# Finding a target density among crystals that contain yttrium

We search 11 crystals that contain yttrium for a density of 3.5 g/cm³ within 0.2 g/cm³, running PET-OMat-S in UPET for one candidate after another. The table below lists the known mean atomic mass for every candidate.

| candidate | mean atomic mass (u) |
|---|---|
| TbYZr2Cu4Ru4 (P3m1) | 90.7 |
| Y3Sc2InN6 (P3m1) | 46.3 |
| Y4ScAs5 (I4/m) | 77.5 |
| YAl5N6 (R3) | 25.7 |
| Y2GaAg (P4/mmm) | 88.9 |
| Cs2LaYZn2Te6 (C2/m) | 115.8 |
| YAlAs2 (P4/mmm) | 66.4 |
| Y2Sc3InSb6 (Cm) | 96.5 |
| YCo6Ge6 (P6/mmm) | 67.6 |
| YPt2Pb2 (I4/mmm) | 178.7 |
| Y2MgO4 (I4/mmm) | 38.0 |

In earlier results for crystals that contain yttrium, the density is mostly higher where the mean atomic mass is higher. The search relies on this within these crystals.

We start with Y2MgO4. Its density comes out as 5.2 g/cm³. Above the target, so the search turns to a lower mean atomic mass. YAl5N6, at 25.7 u, yields 3.6 g/cm³. This crystal matches the target of 3.5 g/cm³, and the search ends after two runs.